We sought the biaxial strain in the (100) plane at which SiGeO4 (Cm) had a minimum direct gap of 6.30 eV, within 0.01 eV, and answered the question with HSE06@PBE in GPAW. The calculations started from structures that had already been relaxed with PBE. Calculations could be performed at -3, -2, -1 and 0 %, and at these settings alone.

A first run was made at −1 %. It gave 6.26 eV.
As the result lay below the target and the direction was not yet known, a second run was made at −3 %. This gave 6.32 eV.
A linear estimate from the last two runs placed the target near −2.3 %. The run was made at the nearest available setting, −2 %, and gave 6.29 eV.
It fell within the tolerance, so the search stopped at this point.